Finding the biaxial strain in the (0001) plane that gives TaWMo2Se8 (P3m1) a chosen volume per atom

The aim is to find the biaxial strain in the (0001) plane at which TaWMo2Se8 (P3m1) has a volume per atom of 19.79 Å³, within 0.07 Å³. Each run is a PBE+D3(BJ) calculation in VASP 6.6.1. A run can be set up at -2, -1, 0, +1 and +2 %, but not at any other setting.

A first run at −2 % gives 19.51 Å³. The current result is too low, and stretching a crystal usually gives it more volume. The search therefore continues with 0 %, which gives 20.16 Å³. A straight line through the last two points crosses the target at about −1.1 %. Of the available settings, −1 % is nearest. It gives 19.83 Å³. This is within the tolerance. The search is complete.